Calculations with G0W0@PBE in VASP were used to locate the pressure at which the band gap of TeO3 (R-3c) came to 3.208 eV, within 0.040 eV. The geometries were taken from an earlier relaxation with PBE. Only the settings 0, 5, 10 and 15 GPa were available for the calculations.

The first run, at 0 GPa, gave 2.436 eV. An extreme setting was used first, and its result was too low. This left settings on one side only. Of these, 5 GPa was calculated next, with a result of 2.753 eV. A linear estimate from the last two runs placed the target near 12.2 GPa. The run at 10 GPa, the closest available setting, yielded 2.995 eV. A straight line through the last two runs reached the target at about 14.4 GPa. The nearest available setting, 15 GPa, gave 3.201 eV. With this value within the tolerance, the search ended.

All runs described above are listed below in the order in which they were carried out.

<table>
<tr><th>pressure (GPa)</th><th>band gap (eV)</th></tr>
<tr><td>0</td><td>2.436</td></tr>
<tr><td>5</td><td>2.753</td></tr>
<tr><td>10</td><td>2.995</td></tr>
<tr><td>15</td><td>3.201</td></tr>
</table>